Which pressure puts the density of ZnS (wurtzite) where I want it

Using Stillinger-Weber in LAMMPS 22 Jul 2025, I vary the pressure until the density of ZnS (wurtzite) is 4.334 g/cm³ to within 0.020 g/cm³. For this, I am restricted to runs at 0, 2.5, 5 and 10 GPa.

Starting at 0 GPa, I get 4.097 g/cm³. Result is too low. From physics, pressure raises the density. Next I ran 2.5 GPa, and it gave 4.206 g/cm³. A straight line through the last two runs reaches the target at about 5.4 GPa. The nearest setting available is 5 GPa, which gives 4.286 g/cm³. The last step went the right way but not far enough, so I went further, to 10 GPa. It gives 4.402 g/cm³. I found no setting that works. Between the adjacent settings 5 GPa and 10 GPa the result passes through 4.334 g/cm³, but neither run is within tolerance. The nearer one is 5 GPa at 4.286 g/cm³. Drawing a straight line between the two results, I would expect the target at roughly 7.1 GPa.